# Share of Sb replaced by P as a control parameter for the lattice parameter c of GaInSb2 (P3m1)

The share of Sb replaced by P at which the lattice parameter c of GaInSb2 (P3m1) reaches 6.72 Å, within 0.04 Å, was determined from PBEsol calculations performed with VASP. The search is limited to the values 0, 16.7, 50, 83.3 and 100 %, at which calculations can be performed.

The search was started at 50 %, where 6.94 Å was found. As the result exceeded the target and one run does not indicate the direction, a second calculation was performed at 0 %, yielding 7.35 Å. The target is reached at about 77 % according to a straight line through the last two results. At 83.3 %, the closest available setting, 6.70 Å was found. This is within the tolerance, and the search was therefore ended.